Here the question is which of 12 crystals with the wurtzite structure reaches a basal-plane lattice thermal conductivity at 300 K of 74 W/(m K), within 10 W/(m K). The candidates are calculated with PET-OMAD-S in UPET, one at a time.

The table below lists the Debye temperature of each candidate, taken from earlier calculations.

```
candidate  elastic Debye temperature (K)
BeO                              1192.52
SiC                              1142.89
CdTe                              154.54
GaAs                              308.04
ZnTe                              220.78
MgTe                              181.64
AlAs                              361.37
AlP                               502.40
BeTe                              329.56
CdS                               213.30
MgSe                              210.11
CdSe                              175.13
```

For crystals with the wurtzite structure, a higher Debye temperature has mostly gone together with a higher basal-plane lattice thermal conductivity at 300 K in earlier results. We use this to decide which candidate to try.

The first candidate is CdSe, with a basal-plane lattice thermal conductivity at 300 K of 7 W/(m K). Below the target: a higher Debye temperature is needed, and BeTe, at 329.56 K, gives 71 W/(m K). That is close enough to 74 W/(m K), and the search ends with this crystal.